At which biaxial strain in the (0001) plane does the band gap of HfSnSe2S2 (P3m1) come to 0.82 eV, within a tolerance of 0.01 eV? To answer this, a series of HSE06@PBE calculations was run in GPAW. Structural relaxation had been performed earlier with rev-vdW-DF2, and the resulting crystal structures were used as they were. Calculations are available only at -1, 0, +1 and +2 %, so the answer can be given only in terms of these settings.

A first calculation at 0 % gives a value of 0.90 eV. This is too high, and a single run does not show in which direction the setting should move, so a second run is made at +2 %, giving 1.05 eV. From a straight line through the last two results, the target should be reached at about −1.1 %, and the run at the nearest available setting, −1 %, yields 0.82 eV. This falls within the tolerance around the target of 0.82 eV, so the search closes after three runs.